At which biaxial strain in the (001) plane does the net spin moment per atom of MnFe2CoB2 (Cm) reach 0.870 μB, within 0.004 μB? Calculations with PBE in VASP 6.6.1 answer this. No settings other than -1.6, -0.8, 0, +0.8 and +1.6 % are available for runs.

At 0 % the result is 0.893 μB.

The result lies above the target, and a single run gives no direction. The run at -0.8 % gives 0.873 μB.

That is close enough to the target, so the search stops here.